### Search among films that contain zinc for a given ionisation energy

Target: an ionisation energy of 5.24 eV, within 0.07 eV, among 14 films that contain zinc. Calculations run one candidate at a time, with HSE06 in VASP 6.6.1. Before these runs, all structures were relaxed using PBEsol.

Earlier calculations give the band gap of every candidate:

| candidate | crystal structure | film | band gap (eV) |
|---|---|---|---|
| HgZnTe2(11-20) | P3m1 | 8.9 Å | 2.0 |
| ZnCdTe2(11-20) | P3m1 | 6.6 Å | 2.7 |
| ZnO(10-10) | wurtzite | 11.2 Å | 2.5 |
| Mg5ZnO6(010) | Cmmm | 6.3 Å | 3.8 |
| Zn2SeS(100) | Pmn2_1 | 7.8 Å | 3.6 |
| ZnCdSe2(010) | Cm | 10.3 Å | 2.6 |
| Zn3W3Se4O8(001) | – | 7 Å, Se at the surface | 0.7 |
| ZnCdTeSe(11-20) | R3m | 6.4 Å | 2.5 |
| ZnBe3Cd2Te3Se3(10-10) | P31m | 12.2 Å | 2.7 |
| MgZnHgTe3(11-20) | P3m1 | 6.7 Å | 2.3 |
| ZnS(110) | zinc blende | 11.4 Å | 3.6 |
| Mg2ZnO3(10-10) | P-3m1 | 5.2 Å | 2.7 |
| ZnSnAs2(110) | I-42d | 8.3 Å | 1.0 |
| Zn3W3S4O8(001) | – | 7 Å, S at the surface | 2.8 |

The choice follows earlier results for films that contain zinc: those with a larger band gap mostly have a higher ionisation energy as well.

1. A first calculation for Zn3W3S4O8(001) gives 7.51 eV.
2. Since the value is too high, Zn3W3Se4O8(001) is tried next for its smaller band gap of 0.7 eV. It gives 5.17 eV.

This is the crystal sought, and the search ends.